Using PBEsol in Quantum ESPRESSO, the volume per atom is calculated for one candidate after another, in order to find which of 9 crystals that contain cobalt reaches 10.88 Å³ within 0.10 Å³. Already known for all candidates is the mean atomic mass, listed in the table below.

```
candidate           mean atomic mass (u)
MnCoSb4 (P2/m)                       100
CoPdSi4 (P4/mmm)                      46
Ta7Co6 (R-3m)                        125
SrCoNO2 (P4/mmm)                      39
CoPtIrRuSi8 (Pmm2)                    64
TaAlCoAg (F-43m)                      94
CoRuSi4 (P4/mmm)                      45
HfGa2Co2 (I4/mmm)                     87
AlCo2Si2 (P-3m1)                      40
```

The choice is guided by earlier results for crystals that contain cobalt: where the mean atomic mass is higher, the volume per atom is mostly larger as well.

The first candidate is CoPdSi4, whose volume per atom comes out as 13.96 Å³. As the value exceeds the target, the next candidate should have a lower mean atomic mass. This is SrCoNO2, at 39 u, which gives 10.92 Å³. The result matches the target of 10.88 Å³ within the tolerance, so this crystal is the one looked for, found after two runs.